# Selecting from crystals that contain arsenic by elastic constant C33

Which of 13 crystals that contain arsenic has an elastic constant C33 of 62.3 GPa, within 3.0 GPa? We calculated the elastic constant C33 with PET-OMat-S+D3(BJ) in UPET, one candidate at a time.

For each candidate, the mean nearest-neighbour distance is known from earlier calculations, as shown in the following table.

```
candidate            mean nearest-neighbour distance (Å)
Ga5Sb4As (I-4)                                     2.563
Al4Ga2Sb4AsP (P3m1)                                2.532
Al2InSbAs2 (I-4m2)                                 2.541
Ga2CdPbAs4 (I-42m)                                 2.533
Ga4In3As7 (R3m)                                    2.499
Al2SbAs (R3m)                                      2.513
BaCd2AsP (P4mm)                                    2.759
Al2InAsP2 (I-4m2)                                  2.417
GaInBiAs (R3m)                                     2.581
GePbAs2 (R3m)                                      2.531
Al5As2P3 (R3m)                                     2.383
In2AsP (R3m)                                       2.577
Al4GaAs5 (R3m)                                     2.455
```

For crystals that contain arsenic, earlier results show that the elastic constant C33 is mostly lower where the mean nearest-neighbour distance is larger. The search made use of this.

Ga4In3As7 was calculated first. It gives 118.7 GPa. The value is too high. The next candidate, GaInBiAs, has a larger mean nearest-neighbour distance of 2.581 Å and gives 91.6 GPa. To lower the result, we chose BaCd2AsP, whose mean nearest-neighbour distance is larger (2.759 Å). This gives 63.1 GPa. It is therefore the crystal we were looking for. The search took three runs.